### Tuning the mean nearest-neighbour distance of SiO2 (P6_222) by pressure

For SiO2 (P6_222), the pressure is varied until the mean nearest-neighbour distance is within 0.001 Å of 1.612 Å. The runs use CHGNet 0.3.0 in the chgnet package. The available settings are limited to 0, 2, 4 and 6 GPa.

At 0 GPa, the first calculation gives 1.623 Å. The next run uses 2 GPa and gives 1.617 Å. It was chosen because the value so far is too high and pressure usually brings the atoms closer together.

Fitting a straight line to the last two results puts the target near 3.7 GPa. The run is made at 4 GPa, the nearest available setting, giving 1.612 Å. This run is within the tolerance. No further settings are tried.